# Solution: choosing among crystals of three elements by minimum optical phonon frequency

Here the candidates are 15 crystals of three elements, and the target is a minimum optical phonon frequency of 151.09 cm⁻¹ within 5.00 cm⁻¹. We compute it with PET-OMat-S in UPET for one crystal at a time.

The bulk modulus of every candidate is already known from previous calculations. The values are collected here:

```
candidate          bulk modulus (GPa)
Mg2CoAg (P4/mmm)                 75.0
ZrTa3Si4 (Pm)                   185.9
ZrNb3Si4 (Pm)                   173.2
Y5GaN6 (P-6m2)                  126.6
Co2NiPt (P4/mmm)                181.9
Ti2PtSi2 (P4/mbm)               162.1
CdHg4S5 (I-4m2)                  48.9
VMnZn (Ama2)                    118.6
NbVN2 (Pmm2)                    324.6
Al3CoRu2 (Pmmm)                 186.7
CoNi2Pd2 (I4mm)                 176.2
Ti5MoC6 (C2/m)                  265.3
Co2NiMo3 (Cmmm)                 240.8
Mn4Ga5Ni (P4/mmm)               103.8
FeNi6Sb (P4/mmm)                176.7
```

In earlier work on crystals of three elements, crystals with a higher bulk modulus mostly had a higher minimum optical phonon frequency. We rely on this trend, within crystals of three elements, to pick the next candidate.

The first candidate is Mg2CoAg, and its minimum optical phonon frequency comes out as 113.97 cm⁻¹. The result is below target, so VMnZn, with a higher bulk modulus of 118.6 GPa, is next. It gives 53.40 cm⁻¹. This is a step in the wrong direction: VMnZn moved away from the target even though the bulk modulus suggested otherwise. We carry on. As the value falls short of the target, the next candidate is chosen with a higher bulk modulus. This is Co2NiMo3 (240.8 GPa), which yields 146.88 cm⁻¹. This is the crystal that meets the target of 151.09 cm⁻¹, so the search is complete.